## Finding the pressure that gives Si5Ge3C4 (Pm) a target lattice parameter a

For Si5Ge3C4 (Pm), I searched for the pressure that brings the lattice parameter a to 4.7680 Å ± 0.0100 Å. All runs used PBE in GPAW 26.7.0. I can only run calculations at the following settings: 0, 5, 10 and 15 GPa.

Starting point: 0 GPa, result 4.9147 Å. So far the result is too high. It is known that pressure usually shortens the lattice parameters. On that basis I continued with 10 GPa, which gave 4.7747 Å. The result lies within the tolerance of the target, so no further runs are needed.